### Adjusting biaxial strain in the (0001) plane to reach a target minimum direct gap in MoSe2 (P6_3/mmc)

To find the biaxial strain in the (0001) plane at which MoSe2 (P6_3/mmc) has a minimum direct gap of 1.360 eV within 0.007 eV, runs at several settings are calculated with LDA in Quantum ESPRESSO 7.5. Before these calculations, the structures were relaxed with a different method, PBE+D3(BJ). Calculations are available only at 0, +0.5, +1 and +1.5 %.

The first run, at 0 %, gives 1.455 eV.

The search began at the end of the range of settings, where the result came out too high. This leaves settings on one side only. With +1 % the calculation gives 1.361 eV.

That is within the tolerance: +1 % gives 1.361 eV. In all, two runs were needed.